Search among crystals that contain thorium for a given maximum zone-centre phonon frequency without LO shift

Target: a maximum zone-centre phonon frequency without LO shift of 156.52 cm⁻¹, within 10.00 cm⁻¹, among 11 crystals that contain thorium. Each candidate is calculated separately with PET-MAD-S 1.6 in UPET. Table: volume per atom of the candidates, from earlier calculations.

| candidate | structure | volume per atom (Å³) |
|---|---|---|
| ThGeTe | I4/mmm | 27.310 |
| ThPt2Si2 | I4/mmm | 17.636 |
| Th2SiGe | Pmc2_1 | 24.172 |
| ThCu2Pb2 | P4/nmm | 22.326 |
| Th2Sn | I4/mcm | 30.461 |
| ThCu2Si2 | P4/nmm | 16.477 |
| Th2Si | I4/mcm | 26.381 |
| Th2Ga | I4/mcm | 27.327 |
| ThVB4 | Cmmm | 10.754 |
| Th2Ag | I4/mcm | 27.913 |
| Th2Ge | I4/mcm | 27.017 |

Among crystals that contain thorium, a larger volume per atom mostly goes with a lower maximum zone-centre phonon frequency without LO shift, according to earlier results. The choice of the next candidate follows this trend.

1. Starting with ThVB4 gives 916.15 cm⁻¹.
2. Since the result exceeds the target, the search turns to Th2Sn, whose volume per atom is larger, at 30.461 Å³. Its result is 155.59 cm⁻¹.

With a deviation from 156.52 cm⁻¹ inside the tolerance, this crystal is the one sought.